# The Young's modulus of crystals of space group Pm: locating a chosen value

Here 9 crystals of space group Pm are searched for a Young's modulus of 98.03 GPa, within 5.00 GPa, with one candidate at a time calculated by MACE-MPA-0 in MACE 0.3.16. The table below summarises the volume per atom of the candidates, known from earlier calculations.

```
candidate    volume per atom (Å³)
Al4CoNiPt2                  13.47
K2Y2S3O                     24.32
TaSi5C6                     11.23
HfNb2NiSi4                  14.98
Pt2Ir2Si3Ge                 15.20
Co2Cu3Ag                    12.69
Al3CoNiCu                   12.17
PtIr3Si2Ge2                 15.37
Ni3Pd2PtSi3                 13.11
```

Earlier results for crystals of space group Pm show that those with a larger volume per atom mostly have a lower Young's modulus, which guides the choice among these candidates.

The first candidate is TaSi5C6, and its Young's modulus comes out as 270.91 GPa. With the result above the target, K2Y2S3O is chosen for its larger volume per atom of 24.32 Å³. It gives 64.37 GPa. With the result below the target, PtIr3Si2Ge2 is chosen for its smaller volume per atom of 15.37 Å³. It gives 212.29 GPa. No crystal was found. According to the guiding rule and the values computed so far, the wanted structure should have a volume per atom between 15.37 Å³ and 24.32 Å³, but no untried candidate has a value in that range. The closest result was the 64.37 GPa obtained for K2Y2S3O.